**Dependence of the density of NaLiNb2O6 (R3) on strain along [0001] under uniaxial stress**

Calculations with SevenNet-0 in SevenNet serve to find the strain along [0001] under uniaxial stress that brings the density of NaLiNb2O6 (R3) to 4.344 g/cm³, to within 0.006 g/cm³. Calculations are available only at -3, -1.5, 0, +1.5 and +3 %, so the answer must be chosen from these settings.

The first run, at 0 %, gives 4.314 g/cm³. The value so far is too low. Since stretching a crystal usually lowers its density, the next run uses -3 %, which gives 4.376 g/cm³. A straight line through the last two runs reaches the target near -1.5 %. The nearest available setting, -1.5 %, gives 4.345 g/cm³. This meets the target of 4.344 g/cm³ within the tolerance, and no further runs are needed.